## Mg3As2 (Pn-3m): mean nearest-neighbour distance as controlled by biaxial strain in the (001) plane

The question addressed here is what biaxial strain in the (001) plane gives Mg3As2 (Pn-3m) a mean nearest-neighbour distance of 2.653 Å, to within 0.001 Å. Each step is a calculation with LDA, carried out in VASP. The available settings are limited to 0, +0.8, +1.6 and +2.4 %.

A first calculation at 0 % returns 2.643 Å. The value so far is too low. Since stretching a crystal usually moves its atoms apart, the next run used +1.6 %, which gave 2.662 Å.

The last two runs, joined by a straight line, point to about +0.84 %. Taking the nearest available setting, +0.8 %, gives 2.652 Å. This is within the tolerance of the target, so the search ends here.